## The formation energy of crystals that contain indium and a search for a set value

Which of 12 crystals that contain indium has a formation energy of −0.62 eV/atom, within 0.04 eV/atom? We calculate the formation energy for one candidate at a time, using PBE+D3 in SIESTA 5.4.2. The table below lists the volume per atom of each candidate. These values come from earlier calculations.

| candidate | volume per atom (Å³) |
|---|---|
| In2AsP (Pca2_1) | 25.4 |
| In4SbP3 (P-43m) | 28.6 |
| In8Te3Se3S2 (Pm) | 32.2 |
| GaInSb2 (Ima2) | 32.9 |
| Ga3In2P5 (C2) | 22.9 |
| InAgTeS (I2_12_12_1) | 28.6 |
| Ga2In2Se3S (Cm) | 27.3 |
| Ga3In5Se5S3 (Pm) | 27.3 |
| LuInO3 (Pnma) | 13.1 |
| GaInO2 (R3m) | 15.4 |
| Ga3In2N5 (C2) | 13.3 |
| AlGaInSb3 (Cm) | 31.8 |

Earlier results for crystals that contain indium show a trend. Those with a larger volume per atom mostly have a higher formation energy. I used this to choose the next candidate.

First we calculate AlGaInSb3. It gives −0.14 eV/atom.

The result is above the target. The next candidate should have a smaller volume per atom. We choose Ga2In2Se3S, at 27.3 Å³. It gives −0.61 eV/atom.

This result is within the tolerance, so the search is over. This is the crystal we wanted.